## Finding the right share of Te replaced by S for a chosen mean nearest-neighbour distance in SiSbTe3 (R-3)

Calculations with rev-vdW-DF2, run in Quantum ESPRESSO 7.5, are used here to find the share of Te replaced by S that brings the mean nearest-neighbour distance of SiSbTe3 (R-3) to 2.4684 Å within 0.0200 Å. The calculations can only be run at a fixed set of settings: 0, 33.3, 50, 83.3 and 100 %.

The first run, at 0 %, gives 2.6203 Å. With the first run at a limit of the range and its value too high, the remaining candidates all lie on one side. Trying 50 % next gives 2.4068 Å.

The last two points, joined by a straight line, suggest about 36 %. Taking the nearest setting, 33.3 %, the result is 2.4557 Å. That is within the tolerance, so the search ends after three runs.